## Selection of a crystal with a required refractive index from crystals of three elements

The aim is to identify, among 12 crystals of three elements, one whose refractive index equals 2.902 within 0.060. Each candidate is calculated separately in Quantum ESPRESSO 7.5 using LDA. The calculations start from structures that had already been relaxed at the PBE level.

The following table lists the minimum direct gap of the candidates, taken from previous calculations.

| candidate | structure | minimum direct gap (eV) |
|---|---|---|
| Li2ZrN2 | P-3m1 | 2.312 |
| RbBrO3 | R3m | 3.933 |
| BaTiO3 | R3m | 3.007 |
| MgZnO2 | R-3m | 2.706 |
| LiNbO2 | P6_3/mmc | 1.602 |
| LaYO3 | P3m1 | 4.315 |
| Li2HfN2 | P-3m1 | 2.607 |
| ZrPtGe | half-Heusler | 1.587 |
| BaTiO3 | Amm2 | 2.829 |
| GaAlP2 | P-4m2 | 1.558 |
| KNO3 | R3m | 2.872 |
| BaTiO3 | cubic perovskite | 1.827 |

The search is guided by earlier results for crystals of three elements: in these, a larger minimum direct gap is mostly accompanied by a lower refractive index. LaYO3 is taken as the starting candidate, and its refractive index is found to be 2.156. Too low. The search turns to RbBrO3, whose minimum direct gap of 3.933 eV is smaller, and finds 1.658. The calculation for RbBrO3 does not follow the rule of thumb, as the result moves away from the target. Other factors besides the minimum direct gap therefore play a part, and further candidates are examined. With the value too low, Li2ZrN2 is chosen next for its smaller minimum direct gap of 2.312 eV. The calculation returns 2.773. From the last two results, a linear estimate suggests a minimum direct gap of about 2.124 eV. The nearest candidate still available is BaTiO3 (cubic perovskite), with a minimum direct gap of 1.827 eV. It returns 2.618. The result for BaTiO3 (cubic perovskite) moved away from the target, contrary to the rule of thumb, which shows that the minimum direct gap alone does not decide the outcome. The search continues. With the value too low, GaAlP2 is chosen next for its smaller minimum direct gap of 1.558 eV. The calculation returns 3.131. A straight line through the last two results puts the target at a minimum direct gap of about 1.678 eV. Among the remaining candidates, LiNbO2 comes nearest, with 1.602 eV, and it gives 2.934. This lies within the tolerance around the target of 2.902, so this crystal is the one sought. The search required six runs.